# Finding the strain along [001] under uniaxial stress that gives Ti5C2N3 (I4/mmm) a wanted uniaxial stress

Here we search for the strain along [001] under uniaxial stress that gives Ti5C2N3 (I4/mmm) a uniaxial stress of -7.596 GPa, within 1.000 GPa, using GFN1-xTB in tblite 0.8.0. Only the settings -3, -1.5, +1.5 and +3 % are available for runs.

The search begins at -3 %, which gives -10.797 GPa. So far the result is too low. We know that more stretching needs more tensile stress, so we move to +1.5 % and get 4.625 GPa. Draw a straight line through the last two results: it hits the target near -2.1 %. The nearest setting we can use is -1.5 %, and it gives -5.112 GPa. The target -7.596 GPa falls between the results of the neighbouring settings -3 % and -1.5 %. Both are outside the tolerance, so no setting succeeds. The nearest is -1.5 % with -5.112 GPa, and a line through both results crosses the target at roughly -2.2 %.